The strain along [0001] under uniaxial stress that gives GaN (wurtzite) a chosen band gap

At what strain along [0001] under uniaxial stress does the band gap of GaN (wurtzite) come to 3.044 eV, within a tolerance of 0.010 eV? Calculations with HSE06@PBE in GPAW 26.7.0 are used to find out. Structural relaxation was done separately, with PBEsol, prior to the calculations reported here. For this question the available runs cover 0, +0.8, +1.6 and +2.4 % only.

The opening run is made at 0 % and comes out at 3.208 eV. Too high at the extreme setting, so the next run moves inward. At +0.8 % the result is 3.132 eV. A straight line through the last two runs reaches the target at about +1.73 %. The nearest available setting is +1.6 %, which gives 3.050 eV. This meets the target: at +1.6 % the value is 3.050 eV, found after three runs.